Among 11 crystals that contain boron, one with a longitudinal speed of sound of 9.470 km/s, to within 0.200 km/s, is sought. Each candidate is calculated in turn with PBE in VASP. For each candidate, the volume per atom is known from earlier calculations:

```
candidate	structure	volume per atom (Å³)
ZrB2	P6/mmm	10.3
AlBO3	R-3c	8.1
Ga2InBSb4	P3m1	28.5
Sc3SnB	Pm-3m	20.2
MgScB4	Immm	9.9
Sc3TlB	Pm-3m	20.6
AlB3N4	P-43m	7.1
Al2B3As5	C2	17.4
Sr4MgZnB4O12	C2/m	11.8
LaScB2O6	R-3	12.1
B2AsN	P-4m2	9.7
```

For crystals that contain boron, earlier results link the volume per atom to the longitudinal speed of sound: where the volume per atom is larger, the longitudinal speed of sound is mostly lower. The choice of candidates follows this. LaScB2O6 comes first and gives a longitudinal speed of sound of 6.918 km/s. Too low, so the search moves to a smaller volume per atom. AlB3N4, with 7.1 Å³, gives 13.568 km/s. A straight line through the last two points suggests a volume per atom of about 10.2 Å³, so ZrB2, with 10.3 Å³, is next. It gives 9.509 km/s. This crystal meets the target of 9.470 km/s, so the search stops here.